# Locating a target density within crystals of three elements

The question is which of 11 crystals of three elements has a density equal to 6.949 g/cm³ to within 0.200 g/cm³. Candidates are calculated one after another with optPBE-vdW, using VASP 6.6.1. For guidance, the previously known mean atomic mass of each candidate is listed.

| candidate | mean atomic mass (u) |
|---|---|
| BaSnO3 (cubic perovskite) | 60.81 |
| Ti5Se3S (Cm) | 56.48 |
| ScAl3N4 (Amm2) | 22.74 |
| InAg2Au (P4/mmm) | 131.88 |
| Ru2SiGe (P3m1) | 75.71 |
| VMoGe4 (Cmme) | 72.90 |
| Si2TeS3 (Cm) | 46.66 |
| VMoGe4 (Cmmm) | 72.90 |
| LiTaO3 (cubic perovskite) | 47.18 |
| As4SeS (P-3m1) | 68.45 |
| MnCdO3 (I4/mcm) | 43.07 |

The choice is guided by earlier results for crystals of three elements: in these, the density is mostly higher where the mean atomic mass is higher.

Starting with VMoGe4 (Cmme), the calculation yields a density of 7.891 g/cm³. The value is too high. BaSnO3, with its lower mean atomic mass of 60.81 u, is calculated next and yields 6.894 g/cm³. The value lies within the tolerance around the target of 6.949 g/cm³, so this crystal is the one sought.